Exercise: screening crystals that contain molybdenum for a target density of states near the Fermi level

The task is to find, among 9 crystals that contain molybdenum, a crystal with a density of states near the Fermi level of 0.234 states/eV per atom, within 0.020 states/eV per atom. The density of states near the Fermi level is computed for one candidate after another, using r2SCAN+rVV10 in the unnamed code. We already know the volume per atom for every candidate from earlier calculations. They are collected in the following table.

```
candidate  structure  volume per atom (Å³)
MoSO          P4/nmm                  13.9
PtMoS4          C2/m                  18.8
MoTe2      CdI2 type                  25.8
Nb2Co3Mo        R-3m                  13.5
TiAlMoC        P-3m1                  13.4
ZrMoTe4        P-6m2                  28.3
ReMoS6          P4/m                  20.4
TiMoTe4        P-6m2                  26.7
Ti3Rh2Mo      P4/mmm                  14.9
```

For crystals that contain molybdenum, earlier results link the volume per atom to the density of states near the Fermi level. A larger volume per atom mostly comes with a lower density of states near the Fermi level. The search follows this trend. A first calculation for Ti3Rh2Mo yields a density of states near the Fermi level of 0.628 states/eV per atom. The result exceeds the target. The next candidate should have a larger volume per atom. We take MoTe2, whose volume per atom is 25.8 Å³, and obtain 0.340 states/eV per atom. The last result lies above the target. We pick ZrMoTe4, since its volume per atom of 28.3 Å³ is larger. Its result is 0.210 states/eV per atom. From the last two points, a straight line predicts a volume per atom of roughly 27.8 Å³. The nearest remaining crystal is TiMoTe4, with 26.7 Å³. It yields 0.233 states/eV per atom. This is within the tolerance. So this crystal is the one we were looking for.